Search for a target mean nearest-neighbour distance among crystals that contain selenium

The aim is to find, among 13 crystals that contain selenium, one with a mean nearest-neighbour distance of 2.4920 Å to within 0.0100 Å. Candidates are calculated one after another using SevenNet-0 in SevenNet.

For all candidates, the mean atomic mass is known already, as listed here.

```
candidate             mean atomic mass (u)
CdPb5Se6 (C2/m)                      135.2
Mg5PbSe3S3 (Cm)                       55.2
HgSnTeSe (Ima2)                      131.5
Hg2SeS (P3m1)                        128.1
Zn3Cd3SeS5 (Pmm2)                     64.4
Mg3ZnCd2Se3S3 (P31m)                  58.0
TlCuSe2 (I-42d)                      106.5
ZrHfSe4 (P4/mmm)                      97.6
La4SeSO4 (P2/m)                       73.1
MgGa2Se4 (I-4)                        68.5
FeSbSe3 (R3c)                         82.9
Li6Hf2Se7 (C2/c)                      63.4
ZnSe (wurtzite)                       72.2
```

Among crystals that contain selenium, a higher mean atomic mass has mostly gone with a larger mean nearest-neighbour distance in earlier results. The choice of candidate follows this.

The search starts with HgSnTeSe, whose mean nearest-neighbour distance is found to be 2.8462 Å. The value is above the target. Moving to a lower mean atomic mass, the search turns to MgGa2Se4 (68.5 u), which gives 2.4772 Å. A linear estimate puts the target at a mean atomic mass of about 71.0 u. Of the remaining crystals, ZnSe is nearest, at 72.2 u, and it yields 2.4871 Å. With this value inside the tolerance, the search is complete after three runs.